For Mg2SiO4 (spinel), the strain along [001] under uniaxial stress is to be found at which the volume per atom comes to 9.49 Å³ ± 0.01 Å³. Each setting is calculated with PBEsol in VASP 6.6.1. The possible settings for a run are limited to 0, +0.8, +1.6 and +2.4 %, so the answer has to be found among these values.

Run 1 is made at +2.4 %. It gives 9.52 Å³. Because stretching a crystal usually gives it more volume, a result that is too high tells us which side to search next. The protocol takes +1.6 % and obtains 9.49 Å³. The result lies close enough to the target of 9.49 Å³, and the search stops after two runs.